At which biaxial strain in the (10-10) plane does the density of TaSiC2 (P3m1) come to 7.686 g/cm³, give or take 0.010 g/cm³? We answer this with PBE runs in GPAW 26.7.0. The available settings are limited to -1, -0.5, 0, +0.5 and +1 %, and the answer must be sought among these.

Starting point +0.5 %, result 7.735 g/cm³.
The value so far is too high. Since stretching a crystal usually lowers its density, the next run uses +1 %, which gives 7.681 g/cm³.
That matches 7.686 g/cm³ within the tolerance. Search finished.
Interpolated between runs, exactly 7.686 g/cm³ would come at roughly +0.954 %.